The in-plane stress of Cu3Ag3Sn2 (Pm) depends on the biaxial strain in the (100) plane, and PBEsol runs in SIESTA are used to find where it reaches −1.35 GPa, within 0.30 GPa. The workflow accepts -2, -1, +1 and +2 % as settings and no others.

The search starts at −2 %, where the result is −2.99 GPa. It is known that more stretching needs more tensile stress. As the value so far is too low, +1 % is the appropriate next setting. It yields 1.24 GPa. The linear estimate from the last two runs is about −0.8 %. The run at −1 %, the closest available setting, gives −1.37 GPa. The result matches the target −1.35 GPa within the tolerance, so no further runs are needed.

The following table records every run in the sequence in which it was carried out.

```
strain (%)  in-plane stress (GPa)
−2                          −2.99
1                            1.24
−1                          −1.37
```